The question is at which pressure the lattice parameter c of GaN (P6_3/mmc) reaches 6.250 Å, within 0.040 Å. Calculations with rVV10 in the unnamed code answer it. Calculations are available only at 0, 1.5, 3, 4.5 and 6 GPa, so the answer must be chosen from these settings.

Starting at 0 GPa gives 7.088 Å. Because pressure usually shortens the lattice parameters, a value that is too high calls for a move to 1.5 GPa. That setting gives 6.773 Å.

The last two points, joined by a straight line, meet the target at roughly 4.0 GPa. The closest available setting is 4.5 GPa, with a result of 6.392 Å. A straight line through the two latest results gives about 5.6 GPa for the target. The nearest available setting, 6 GPa, yields 6.258 Å. This agrees with the target of 6.250 Å within the tolerance, so the search ends after four runs.

For reference, the runs described above are listed below in the order of execution.

```
pressure (GPa)  c (Å)
0               7.088
1.5             6.773
4.5             6.392
6               6.258
```